A crystal with a set mean nearest-neighbour distance, sought among crystals that contain aluminium

Which of 12 crystals that contain aluminium has a mean nearest-neighbour distance of 2.271 Å, within 0.020 Å? Candidates are calculated one after another with r2SCAN, run in VASP.

Each candidate's mean atomic mass is known from the start. The values are as follows.

\begin{tabular}{lr}
\hline
candidate & mean atomic mass (u) \\
\hline
Al6Co5Rh (P4/mmm) & 46.62 \\
Ti3AlC (Pm-3m) & 36.52 \\
K2Al2TeSO2 (Pmm2) & 40.48 \\
Al3As2P (Cmc2\_1) & 43.63 \\
AlGa3Sb2As2 (Amm2) & 78.69 \\
Al5Ga3As8 (P3m1) & 58.97 \\
Al7As6P (R3) & 47.81 \\
TiNbAl6 (C2/m) & 37.83 \\
Al4InSb4P (I-4) & 74.08 \\
Al4InSb5 (R3m) & 83.15 \\
HfAl (P4/mmm) & 102.74 \\
AlAg (NiAs type) & 67.43 \\
\hline
\end{tabular}

Previous results for crystals that contain aluminium indicate that a higher mean atomic mass mostly comes with a larger mean nearest-neighbour distance. Candidates were chosen with this in mind.

Al3As2P is calculated first. Its mean nearest-neighbour distance comes out as 2.399 Å. Since the last value exceeds the target, a candidate with a lower mean atomic mass is chosen. Ti3AlC (36.52 u) gives 2.258 Å. The crystal sought has been found.